# Locating a crystal of required elastic constant C33 among crystals that contain magnesium

Problem: from 11 crystals that contain magnesium, find a crystal with an elastic constant C33 of 155 GPa (tolerance 4 GPa). The elastic constant C33 is computed with MACE-MPA-0 in MACE 0.3.16 for one candidate at a time.

Earlier calculations have already determined the formation energy of each candidate. These values are listed here.

```
candidate          formation energy (eV/atom)
Mg3Zn4CdO8 (P3m1)                     -1.9563
Mg2ZnS3 (P3m1)                        -1.2053
MgHfIn2O6 (P-3m1)                     -2.3524
MgZn4O5 (I-4m2)                       -1.8050
Mg2ZnAg3 (R-3m)                       -0.1449
MgSnPbSe3 (P3m1)                      -0.7122
Mg2AlCuS4 (I-42m)                     -1.1089
MgCd2SeS2 (P3m1)                      -0.8597
LiMgH2 (P4/mmm)                       -0.0649
MgZn2Cd2S5 (R3m)                      -0.8424
MgZn2Te3 (P3m1)                       -0.6231
```

For crystals that contain magnesium, earlier results suggest that a higher formation energy usually comes with a lower elastic constant C33, so the choice follows that trend.

The search begins with Mg2ZnS3, and the result is 105 GPa. This is too low, so a crystal with a lower formation energy is taken next: Mg3Zn4CdO8, with -1.9563 eV/atom. It gives 166 GPa. A linear estimate places the target near a formation energy of -1.8209 eV/atom. The next candidate is MgZn4O5 (-1.8050 eV/atom), the closest of those remaining, with a result of 152 GPa. This crystal is the one sought, and the search ends.